At which pressure does the lattice parameter c of Al2O3 (R-3c) reach 12.9944 Å, within 0.0050 Å? Calculations with PBEsol in Quantum ESPRESSO answer this. Calculations are available only at 0, 2, 4 and 6 GPa.

At 0 GPa, the first result is 13.0288 Å.

The last result was too high. In general, pressure usually shortens the lattice parameters. This led to 4 GPa as the next setting, with a result of 12.9544 Å.

A straight line through the last two runs reaches the target at about 1.8 GPa. The nearest available setting is 2 GPa. It gives 12.9910 Å.

The value is within the tolerance of the target, so the search stopped.